## SiGeN2O (Cm): finding the right biaxial strain in the (001) plane for a target minimum direct gap

At which biaxial strain in the (001) plane does the minimum direct gap of SiGeN2O (Cm) come to 3.890 eV, give or take 0.030 eV? We answer this with LDA runs in Quantum ESPRESSO 7.5. The available settings are limited to -1.5, 0, +1.5 and +3 %, and the answer must be sought among these.

Run 1 at 0 % gives 3.685 eV.
That falls short, but one run isn't enough to pick a direction. At -1.5 % we get 3.893 eV.
This falls within the tolerance of the target, and the search ends after two runs.
Interpolated between runs, exactly 3.890 eV would come at roughly -1.48 %.